The goal is the biaxial strain in the (100) plane that brings the density of NiPtGe2 (Pm) to 11.234 g/cm³, with a tolerance of 0.020 g/cm³. The runs use r2SCAN in VASP. For this question, the workflow performs runs at -2.4, -1.2, 0, +1.2 and +2.4 % and at no intermediate setting.

The first run, at -2.4 %, gives 11.334 g/cm³.

The current result is too high, and stretching a crystal usually lowers its density. The next run therefore uses -1.2 % and yields 11.220 g/cm³. With the result inside the tolerance around the target of 11.234 g/cm³, the search finishes after two runs.